At which pressure does AlGaIn2S6 (P-6m2) have a band gap of 1.199 eV? A deviation of up to 0.010 eV is accepted. The search uses HSE06@PBE calculations run in GPAW 26.7.0. The crystal structures had been relaxed with PBE before these calculations. Calculations can be performed at 0, 1, 2 and 3 GPa and at no other setting.

At 0 GPa, the first run gives 1.021 eV.

Step one took the extreme setting. The value came out too low. This leaves settings on a single side. 2 GPa is chosen next. The result is 1.196 eV.

The tolerance is met. The search concludes with two runs in total.